At what biaxial strain in the (001) plane does the mean nearest-neighbour distance of LiBiS2 (P4/mmm) come to 2.713 Å, within a tolerance of 0.001 Å? Calculations with PBE in VASP are used to find out. Calculations for this entry are available only at 0, +0.75, +1.5 and +2.25 %.

The opening run is made at 0 % and comes out at 2.725 Å. Too high at the extreme setting, so the next run moves inward. At +0.75 % the result is 2.720 Å.

Taking a straight line through the previous two runs, the target falls at about +1.80 %, and the closest setting that can be used, +1.5 %, produces 2.715 Å. Since the target has not yet been reached, the search continues in the same direction to +2.25 %, where the result is 2.710 Å. The search ends without a setting inside the tolerance. The target of 2.713 Å lies between the results for +1.5 % and +2.25 %, which are neighbours among the available settings, but both miss it. The closest is +1.5 %, with 2.715 Å. Interpolating linearly between them places the target at roughly +1.80 %.